Here is how I searched the 13 crystals that contain zinc for one with a minimum direct gap of 3.6 eV, to within 0.2 eV. Each minimum direct gap was calculated separately with GLLB-SC in GPAW. I should add that the structures used here had already been relaxed with PBEsol. For every candidate the mean atomic mass was already available, as the table below shows.

```
candidate           mean atomic mass (u)
MgZn5Te2S4 (P3m1)                   61.2
ZnCd2Se3 (P3m1)                     87.9
ZnAlGaO4 (Imma)                     32.3
ZnPb5SeS5 (P2)                     111.7
Zn2SeS (R3m)                        60.4
ZnPbSe2 (P3m1)                     107.6
Mg2Zn3HgTe6 (P3m1)                 100.9
CaZnTeSe (P3m1)                     78.0
Zn3Cd2HgSe6 (P3m1)                  91.3
CaZn3S4 (P3m1)                      45.6
Mg2ZnS3 (P-3m1)                     35.0
ZnSiO3 (Ibam)                       28.3
Zn3Cd3SeS5 (P3m1)                   64.4
```

In earlier results for crystals that contain zinc, the ones with a higher mean atomic mass mostly have a smaller minimum direct gap, so I picked candidates with that in mind.

The first candidate was Zn3Cd3SeS5, with a minimum direct gap of 2.4 eV. Since the result was below the target, I moved to CaZn3S4, with a lower mean atomic mass of 45.6 u, and got 3.6 eV. That matches 3.6 eV, so this crystal is the one the search was after.